Let's find which biaxial strain in the (0001) plane brings the volume per atom of InN (wurtzite) to 15.50 Å³, within 0.01 Å³. The calculations use PBEsol in GPAW 26.7.0. Runs exist for 0, +0.5, +1 and +1.5 %. Those are the only settings we can pick from.

Our first setting is +1 %, and it gives 15.59 Å³. The value so far is too high. We know that stretching a crystal usually gives it more volume, so the next setting should lie on the side that corrects this. That points to +0.5 %, which gives 15.50 Å³. This is close enough to the target of 15.50 Å³, and we can stop.